The target is a minimum direct gap of 7.792 eV, with a tolerance of 0.200 eV. There are 13 crystals that contain magnesium to choose from. We calculate them one at a time, with PBE0 in VASP 6.6.1. Keep in mind how the structures were prepared. They were relaxed earlier with PBEsol.

Here are the candidates with their mean atomic mass. These values are known in advance.

| candidate | mean atomic mass (u) |
|---|---|
| MgTiO3 (R3m) | 24 |
| Mg2HfTiO6 (P4mm) | 37 |
| Mg2SiO4 (spinel) | 20 |
| MgFePbH6 (F-43m) | 33 |
| Mg2SnO4 (spinel) | 33 |
| Mg2GeO4 (spinel) | 26 |
| MgAl2Se2S2 (I4_1md) | 43 |
| Mg2Si (antifluorite) | 26 |
| Mg3Cd3As4 (P-42m) | 71 |
| MgZnCd2S4 (P3m1) | 55 |
| MgS (zinc blende) | 28 |
| MgCdTe2 (I-42d) | 98 |
| Mg2Hg2TeSe3 (R3m) | 102 |

Earlier work on crystals that contain magnesium gives us a hint. If the mean atomic mass is higher, the minimum direct gap is mostly smaller. We follow this hint when choosing.

1. The search starts at MgTiO3. There the minimum direct gap is 5.456 eV.
2. The value lies below the target. The next candidate should have a lower mean atomic mass. Mg2SiO4 has 20 u, and it gives 7.669 eV.

Mg2SiO4 meets the target. Its value is 7.669 eV. The search took two runs.